A search among crystals that contain strontium for a chosen transverse speed of sound

Among 15 crystals that contain strontium, we look for a transverse speed of sound of 2.619 km/s, within 0.080 km/s. Calculations with PET-OMat-S in UPET test the candidates one after another. We start from earlier calculations. They give the following volume per atom for the candidates.

```
candidate,structure,volume per atom (Å³)
SrSnO3,cubic perovskite,13.908
SrLiAl2InP4,P-42m,24.000
Ba2SrCaLi4Bi4,C2/m,30.806
SrCaLiPt,Cm,30.304
Sr4Ca4GeSn3,Pm,34.265
SrCaAsI,Pmm2,45.466
SrHfSb2Te2,P4mm,29.065
SrRuNO2,P4/mmm,12.426
Sr2GaBiO6,Fm-3m,13.739
SrSnSe2,R-3m,30.033
Ba3SrO4,Pm-3m,21.144
SrSi2,P4_132,23.526
SrZrO3,cubic perovskite,14.539
SrAlSn,P-6m2,29.863
SrRu2PbO6,Fm-3m,12.617
```

Earlier results for crystals that contain strontium show a trend. Those with a larger volume per atom mostly have a lower transverse speed of sound. This guides the choice.

For SrCaAsI, the first candidate, the calculation gives 1.064 km/s.

The value is below the target. Next is SrHfSb2Te2, with a smaller volume per atom of 29.065 Å³. It gives 1.746 km/s.

Below target, so the search turns to a smaller volume per atom. Ba3SrO4 has 21.144 Å³ and gives 2.626 km/s.

Close enough. This is the crystal with a result near 2.619 km/s, and no more candidates are needed.